# On the choice of pressure that gives Sr2NbInO6 (Fm-3m) a desired volume per atom

This section follows a search for the pressure that gives Sr2NbInO6 (Fm-3m) a volume per atom of 13.55 Å³, within 0.02 Å³, the volume per atom being calculated with PET-OMat-S+D3(BJ) in UPET. Runs are possible at no settings other than 0, 1.5, 3 and 4.5 GPa, so the question can be answered only to within the spacing of this set.

Starting at 3 GPa, one obtains 13.68 Å³. It is known that pressure lowers the volume per atom. With the current value too high, this fixes the side on which the search must continue, and the run with 4.5 GPa returned 13.55 Å³. This meets the target: at 4.5 GPa the result is 13.55 Å³, after two runs in all.